Which biaxial strain in the plane normal to [001] gives BP (zinc blende) the wanted minimum direct gap

To find the biaxial strain in the plane normal to [001] that gives BP (zinc blende) a minimum direct gap of 3.24 eV within 0.03 eV, I ran r2SCAN calculations in the unnamed code. The available settings for runs are 0, +0.5, +1, +1.5, +2, +2.5 and +3 %, and no others.

The first setting is 0 %. The result is 3.60 eV.

With the first run at the limit of the range giving a value that was too high, every remaining setting lies on one side of it. Next in line was +1 %, which gave 3.43 eV.

The last two runs give a linear estimate of about +2.12 %. The next run is at +2 %, the nearest setting, and gives 3.26 eV.

The result is within the tolerance. The search is finished after three runs.